The aim was a maximum atomic spin moment of 1.202 μB for SrRuO3 (I4/mcm), within 0.006 μB, by adjusting the biaxial strain in the (100) plane. All runs were PBE calculations in VASP. Bear in mind that the only settings available for runs are -2.4, -1.6, -0.8 and 0 %.

To begin with I did a run at 0 % and got 1.270 μB. The first run used a setting at one end of the range, and its result was too high. That leaves only the settings on one side, so I tried -0.8 % next, which gave 1.240 μB. Going by a straight line through the two most recent runs, the target should lie near -1.81 %. I used the nearest available setting, -1.6 %, which gave 1.204 μB. That falls within the tolerance, so no further runs were needed.